## Search for a target Debye temperature among crystals that contain lithium

I look among 9 crystals that contain lithium for one with a Debye temperature of 288.1 K, to within 10.0 K. Each candidate is calculated in turn with SevenNet-0 in SevenNet 0.13.0. The mean atomic mass of each candidate, known before the search:

| candidate | structure | mean atomic mass (u) |
|---|---|---|
| Li2Ga2S3O | Pc | 33.19 |
| LiCuPd | Imma | 58.97 |
| Li5Al4 | P-3m1 | 15.85 |
| Ca4Li5Al3 | P2/m | 23.00 |
| SrLi2MgP2O8 | P-3 | 22.55 |
| Li2CuAuO2 | Fmmm | 51.07 |
| LiAlSiGeO6 | C2 | 23.06 |
| NaLi3I4 | Pm-3m | 68.93 |
| LiTaNbAgO6 | R3 | 48.47 |

For crystals that contain lithium, earlier results suggest that the Debye temperature is mostly lower where the mean atomic mass is higher. I pick candidates on that basis. First candidate: Li2Ga2S3O. Its Debye temperature comes out as 333.4 K. Too high. I switch to a higher mean atomic mass, choosing LiTaNbAgO6 at 48.47 u: 349.2 K. LiTaNbAgO6 does not follow the guide: its result is further off. So mean atomic mass is not the only thing that matters, and I continue. Since the value is too high, I pick LiCuPd, whose mean atomic mass is higher at 58.97 u. Result: 294.7 K. This is the crystal sought. Search finished after three runs.